**How the biaxial strain in the (0001) plane sets the density of Ti4Al2CN (P-3m1)**

The question here is at which biaxial strain in the (0001) plane the density of Ti4Al2CN (P-3m1) comes to 4.191 g/cm³, to within 0.004 g/cm³. Calculations with PBE in VASP are used to find it. The settings open to us are limited to -1.5, -1, -0.5 and 0 %, so only these can be considered.

Our starting point is 0 %. There the result is 4.136 g/cm³. The result is too low. Physics helps with the next choice here: stretching a crystal usually lowers its density. Following this, we move to -0.5 %, which gives 4.164 g/cm³. A linear estimate from the last two runs points to about -0.98 %. The nearest setting we can use is -1 %, and it gives 4.194 g/cm³. This value is close enough to the target, so the search is finished.